### Strain along [001] under uniaxial stress as a means of setting the Fermi velocity of Al2NiRu (P4/mmm)

For Al2NiRu (P4/mmm), the question is which strain along [001] under uniaxial stress brings the Fermi velocity to 5.199 ×10⁵ m/s, within 0.005 ×10⁵ m/s. This is answered by calculations with PBE in Elk. Runs are limited to -0.8, 0, +0.8 and +1.6 %, and no intermediate settings are available.

We begin at +1.6 %, which gives 5.166 ×10⁵ m/s. At the extreme setting used first, the value was too low. Settings on one side are therefore the only ones left, and 0 % was tried next. It gave 5.234 ×10⁵ m/s. From the last two runs, a linear estimate puts the target at roughly +0.82 %. The run at +0.8 %, the nearest available setting, gives 5.200 ×10⁵ m/s. This lies within the tolerance, and the search is complete after three runs in total.